At what pressure is the lattice parameter c of Pb3SeS2 (Immm) equal to 12.5136 Å, within 0.0200 Å? PBEsol calculations in VASP give the answer. Runs are possible only at the following settings: 0, 2, 4, 6 and 8 GPa.

The search starts at 0 GPa, with a result of 12.6641 Å. The current value is too high. It is known that pressure usually shortens the lattice parameters. This points to 4 GPa, and the run there gives 12.4009 Å. The last two results, joined by a straight line, hit the target at about 2.3 GPa. A run at 2 GPa, the nearest setting, gives 12.5273 Å. This is within the tolerance of the target, so the search ends.